The question is at which biaxial strain in the (10-10) plane the density of states near the Fermi level of KIn9Co2 (P6/mmm) reaches 0.366 states/eV per atom, within 0.004 states/eV per atom. Calculations with r2SCAN in VASP 6.6.1 answer it. The set of accessible settings is limited to -3, -1.5, 0, +1.5 and +3 %.

Run 1: 0 %. Result: 0.307 states/eV per atom. This is below the target. A second point is needed to see the trend. It is taken at -3 % and gives 0.277 states/eV per atom. The result moved away from the target. So the search turns to +1.5 %, on the other side. It gives 0.333 states/eV per atom. A straight line through the last two runs reaches the target at about +4.2 %. The nearest available setting is +3 %. It gives 0.365 states/eV per atom. This lies within the tolerance. The search ends after four runs.

Every run described above appears in the next table. The order matches the order of the calculations.

| strain (%) | DOS within 0.4 eV of the Fermi level (states/eV per atom) |
|---|---|
| 0 | 0.307 |
| -3 | 0.277 |
| 1.5 | 0.333 |
| 3 | 0.365 |